The task was to find, by calculation with LDA in FLEUR, the biaxial strain in the (001) plane at which ZnPbO2 (P4/nmm) has a minimum direct gap of 0.86 eV within 0.03 eV. The structures used here come from an earlier relaxation with PBEsol, not with the method used for these values. I should say that runs are possible at 0, +1, +2 and +3 % and at nothing in between.

The first run, at 0 %, gave 1.09 eV.

Next comes +2 %, with a result of 0.81 eV. The reason for this choice is that the first run, at an end of the available settings, gave a value that was too high, which leaves only one side open.

Since the target falls between the results at 0 % and +2 %, I tried +1 %, which lies between them. The result was 0.94 eV.

So no available setting works here. The results for the neighbouring settings +1 % and +2 % bracket 0.86 eV, but both miss the tolerance. +2 % is the closer one, giving 0.81 eV. If we join the two results with a straight line, it reaches 0.86 eV at about +1.6 %.

Here are all the runs described above, in the order I made them.

```
strain (%),minimum direct gap (eV)
0,1.09
2,0.81
1,0.94
```